At which biaxial strain in the (001) plane does the in-plane stress of Ba2Si (antifluorite) reach -0.4 GPa, within 0.1 GPa? Calculations with PBEsol in Quantum ESPRESSO 7.5 answer this. The available settings are limited to -1.5, -0.75, +0.75 and +1.5 %.

Starting at -1.5 % gives a value of -0.9 GPa. So far the value was too low. The next setting, +0.75 %, lies on the side indicated by the fact that more stretching needs more tensile stress. Its result was 0.4 GPa.

By a straight line through the two latest values, the target lies at about -0.63 %. At -0.75 %, the nearest setting, the result is -0.4 GPa. This lies within the tolerance of the target, so the search ends.